# Search over strain along [0001] under uniaxial stress for a specified transverse strain of W4MoN5 (P-6m2)

We require the strain along [0001] under uniaxial stress that brings the transverse strain of W4MoN5 (P-6m2) to -0.18 % (tolerance 0.03 %). Runs were made with VASP at the PBEsol level. The settings that can be calculated are -1, -0.5, +0.5 and +1 %. Values in between cannot be run.

The initial run was made at -0.5 % and gave 0.18 %. The value so far is too high. Since a crystal that is stretched in one direction usually shrinks across it, the next setting is +1 %, on the side this indicates. It gives -0.30 %. The last two runs, joined by a straight line, point to about +0.62 %. The run at +0.5 %, the nearest available, gives -0.16 %. This meets the target of -0.18 % within tolerance. The search is complete after three runs.

The table below lists each run in turn, from first to last.

| strain (%) | transverse strain (%) |
|---|---|
| -0.5 | 0.18 |
| 1 | -0.30 |
| 0.5 | -0.16 |